The goal is an ionisation energy of 4.25 eV, within 0.06 eV. We test 9 films with (010) faces that contain sulfur one by one, using LDA in VASP. Earlier calculations give the mean nearest-neighbour distance of each candidate:

| candidate | crystal structure | film | mean nearest-neighbour distance (Å) |
|---|---|---|---|
| K2PtS2(010) | Immm | 10.3 Å | 2.63 |
| ZnCdHgS3(010) | Imm2 | 5.9 Å | 2.38 |
| BiSb3Te4S2(010) | Cm | 4.2 Å | 2.62 |
| MgZn2SeS2(010) | – | 12 Å, Se at the surface | 2.31 |
| Na2SO4(010) | Fddd | 7.1 Å | 1.70 |
| MgZn2S3(010) | – | 12 Å, S at the surface | 2.29 |
| MgZn2TeS2(010) | – | 12 Å, Te at the surface | 2.34 |
| Sb4Te3S3(010) | C2/m | 4.1 Å | 2.54 |
| HfSnS3(010) | Pnma | 7.4 Å | 2.40 |

The choice follows a trend from earlier results for films with (010) faces that contain sulfur: where the mean nearest-neighbour distance is larger, the ionisation energy is mostly lower.

For MgZn2SeS2(010), the first candidate, the ionisation energy is 5.80 eV. Since the value is too high, we try K2PtS2(010). Its mean nearest-neighbour distance of 2.63 Å is larger. The result is 4.26 eV. The result is close enough to 4.25 eV, so this is the crystal looked for.